# Setting the density of states near the Fermi level of PdPt (R-3m) through the biaxial strain in the (0001) plane

We want to know at which biaxial strain in the (0001) plane the density of states near the Fermi level of PdPt (R-3m) comes to 1.777 states/eV per atom, give or take 0.010 states/eV per atom. The calculations were done with PBEsol in VASP. I should say that runs are possible at -3, -2, -1 and 0 % and at nothing in between.

The first run was at 0 %, with a result of 1.837 states/eV per atom. The first run was at one end of the available settings, and its result came out too high. That leaves only the settings on one side, so the next run used −1 %, which gives 1.807 states/eV per atom. A straight line through the last two runs reaches the target at about −2.0 %. The nearest setting available is −2 %, which gave 1.750 states/eV per atom. The search ends without a setting that meets the tolerance. The target of 1.777 states/eV per atom falls between the results for −2 % and −1 %, which are neighbours among the available settings, yet neither is close enough. The nearer one is −2 %, with 1.750 states/eV per atom, and a straight line between the two results reaches the target at about −1.5 %.

For reference, this is the full list of runs, in the same order as they were carried out.

```
strain (%)  DOS within 0.2 eV of the Fermi level (states/eV per atom)
0                                                               1.837
−1                                                              1.807
−2                                                              1.750
```